Which strain along [0001] under uniaxial stress yields a volume per atom of 14.187 Å³ (within 0.020 Å³) for Hf3N2 (R-3m)? We answer with RPBE calculations in SIESTA. The set of possible settings consists of -2, -1, 0, +1 and +2 % and nothing in between.

We start at 0 % and obtain 14.319 Å³. We know that stretching a crystal usually gives it more volume. With the current value too high, this points to -2 %, which yields 14.176 Å³. That is close enough to the target 14.187 Å³, and the search ends. It takes two runs in total.